Searching over the share of Al replaced by B for a wanted heat capacity at 300 K in AlN (wurtzite)

The aim is to find the share of Al replaced by B at which AlN (wurtzite) has a heat capacity at 300 K of 10.18 J/(K·mol of atoms), to within 0.50 J/(K·mol of atoms). The runs use PET-OMAD-S in UPET. Keep in mind that runs are restricted to 0, 50, 75 and 100 %.

The search begins at 75 %, with a result of 11.15 J/(K·mol of atoms). The value is above the target. To see which way the setting acts, we try 0 % and get 15.40 J/(K·mol of atoms).

A straight line through the last two runs reaches the target at about 92 %. The nearest available setting is 100 %, which gives 8.55 J/(K·mol of atoms). No setting meets the target. 75 % and 100 % are neighbours, and 10.18 J/(K·mol of atoms) lies between their results, but neither is within the tolerance. The closest is 75 %, at 11.15 J/(K·mol of atoms). A straight line between the two reaches 10.18 J/(K·mol of atoms) at about 84 %.